# Worked example: the biaxial strain in the (001) plane at which In5As4P (Cm) reaches a given mean nearest-neighbour distance

The task is to find the biaxial strain in the (001) plane at which In5As4P (Cm) has a mean nearest-neighbour distance of 2.5994 Å, within 0.0020 Å. Each trial is a GFN1-xTB calculation in tblite 0.8.0. It should be borne in mind that the computations are limited to -4.5, -3, -1.5 and 0 %.

Starting at 0 %, the result is 2.6105 Å. Our value is too high at this stage. Since stretching a crystal usually moves its atoms apart, the next setting to try is −3 %, and it gives 2.5865 Å. From a linear estimate, about −1.4 % should hit the target. The closest available setting is −1.5 %, and its result is 2.5984 Å. This is within the tolerance, so the search stops here.